The volume per atom of Na3Li2F5 (R-3m) should come to 10.68 Å³, within 0.01 Å³. Runs with PBEsol in VASP 6.6.1 search for the strain along [0001] under uniaxial stress that gives it. Settings are limited to 0, +1.5, +3 and +4.5 %.

At 0 %, the first run gives 10.60 Å³.

Because stretching a crystal usually gives it more volume, a value that is too low points to +3 % as the next setting. It gives 10.77 Å³.

The linear estimate from the last two runs is about +1.4 %, so the next run is at +1.5 %, the nearest setting: 10.68 Å³.

The result is within tolerance, which ends the search after three runs.

For reference, here are all runs described above, in the order they were made:

```
strain (%)  volume per atom (Å³)
0                          10.60
3                          10.77
1.5                        10.68
```